The question is at what biaxial strain in the (001) plane the in-plane stress of ScAl2GaN4 (Pm) reaches -2.774 GPa, to within 0.500 GPa. It is answered by calculations with PET-MAD-S 1.6 in UPET 0.3.1. Runs can only be done at -1.6, -0.8, +0.8 and +1.6 %. Nothing in between is available.

At -1.6 % the calculation returns -5.252 GPa. Because more stretching needs more tensile stress, and the current value is too low, +0.8 % is the setting to try next. It gives 2.542 GPa. Drawing a straight line through the last two points puts the target near -0.84 %. We run the nearest available setting, -0.8 %, and get -2.600 GPa. Inside the tolerance, so no further runs are needed. Three runs in all.